# Screening films that contain selenium for a target minimum direct gap

This search goes through 10 films that contain selenium, calculating the minimum direct gap of each in turn with PBE in VASP, until one reaches 0.81 eV within 0.04 eV. From earlier calculations, each candidate has a known mean nearest-neighbour distance:

```
candidate         crystal structure                    film  mean nearest-neighbour distance (Å)
ZnHg2SeS2(11-20)               P3m1                   4.2 Å                               2.4203
Sb2Te2Se(010)                    Pm                  14.7 Å                               2.8327
SnSe(001)                 rock salt                  12.1 Å                               2.7674
CdSe2(001)                     Pa-3                  10.1 Å                               2.5280
MgCdSe2(10-10)               P6_3mc                   7.5 Å                               2.5432
PtSnSe4(110)                   Imma                  10.9 Å                               2.5277
Be3Se2O(11-20)                    –  11 Å, O at the surface                               1.9463
Pb5SeS4(100)                   C2/m                   6.2 Å                               2.7460
Pb2SeS(110)                  P4/mmm                   6.1 Å                               2.7484
Cd2SeS(100)                  Pmn2_1                   8.6 Å                               2.5467
```

For films that contain selenium, a larger mean nearest-neighbour distance has mostly gone with a smaller minimum direct gap in earlier results. The choice is guided by that.

The first candidate is CdSe2(001), and its minimum direct gap comes out as 0.89 eV. That is too high, so a crystal with a larger mean nearest-neighbour distance is next: Cd2SeS(100), whose mean nearest-neighbour distance is 2.5467 Å. It gives 1.51 eV. Against expectation, Cd2SeS(100) lands further from the target. Clearly mean nearest-neighbour distance alone does not decide, and the search continues. With the value too high, SnSe(001) is tried next for its larger mean nearest-neighbour distance of 2.7674 Å. Result: 0.51 eV. Drawing a straight line through the last two points suggests a mean nearest-neighbour distance of roughly 2.7012 Å, so Pb5SeS4(100) (2.7460 Å) is next. It gives 0.80 eV. With a result matching 0.81 eV, this crystal is the one looked for. It took four runs.